The candidates are 14 crystals that contain zinc, and the target is a minimum direct gap of 1.8 eV, within 0.1 eV. Calculations with PBE in Quantum ESPRESSO 7.5 treat them one at a time. Structural relaxation preceded these calculations and used PBEsol. The mean atomic mass of each candidate is already known and listed below.

```
candidate           mean atomic mass (u)
Zn2TeSe (P3m1)                      84.3
Zn3Cd2HgTe6 (P3m1)                 115.6
Zn3CdTe4 (P-43m)                   102.4
ZnSiN2 (R3m)                        30.4
V2ZnO6 (C2)                         29.3
ZnBe3O4 (I-42m)                     19.6
ZnGeN2 (Pna2_1)                     41.5
Cu2ZnSnS4 (I-4)                     54.9
Zn2TeS (P3m1)                       72.6
Mg3ZnO4 (C2/m)                      25.3
ZnCd3Te2Se2 (Pm)                   102.0
MgZn2CdO4 (Pm)                      41.4
ZnPbSe2 (P3m1)                     107.6
Zn3CdS4 (P-43m)                     54.6
```

Earlier results for crystals that contain zinc show that those with a higher mean atomic mass mostly have a smaller minimum direct gap, and this guides the choice of candidates.

Calculation starts with Zn3Cd2HgTe6, whose minimum direct gap comes out at 0.4 eV. Since the result falls short of the target, the next choice is Zn2TeSe, whose mean atomic mass of 84.3 u is lower. It yields 0.6 eV. This is too low, so a crystal with a lower mean atomic mass is next: Zn3CdS4, with 54.6 u. It gives 1.8 eV. This crystal meets the target of 1.8 eV, so the search ends after three runs.